### Workflow record: volume per atom of Ge3SnTe4 (C2/m) controlled by strain along [001] under uniaxial stress

The aim was to find the strain along [001] under uniaxial stress at which the volume per atom of Ge3SnTe4 (C2/m) reached 27.01 Å³, within 0.01 Å³. Calculations with PBEsol in GPAW 26.7.0 were used to answer this. The set of settings at which runs could be made was restricted to -1.6, -0.8, 0, +0.8 and +1.6 %.

At 0 %, the first run gave 26.89 Å³. The current value was too low, and stretching a crystal usually gives it more volume. Accordingly, +0.8 % was chosen as the next setting. Its run gave 26.99 Å³. Continuing in the same direction, the next run was made at +1.6 %. The result was 27.01 Å³. The result lay close enough to the target of 27.01 Å³, so the search stopped here.